## The pressure at which Al2Ga4AsP5 (Pmm2) attains a chosen lattice parameter b

Here the question is at which pressure the lattice parameter b of Al2Ga4AsP5 (Pmm2) comes to 3.8422 Å (within 0.0020 Å). Calculations with MACE-MPA-0+D3(BJ) in MACE 0.3.16 provide the answer. Runs are available at 0, 1, 2 and 3 GPa and at no other settings.

The first run, at 0 GPa, gives 3.8819 Å. The value so far is too high. Since pressure usually shortens the lattice parameters, the next run moved to 2 GPa, which gave 3.8541 Å. The linear estimate based on the last two runs is about 2.9 GPa. Running at 3 GPa, the nearest setting on offer, gives 3.8412 Å. That result lies within the tolerance, and no further runs were needed. The search took three runs in total.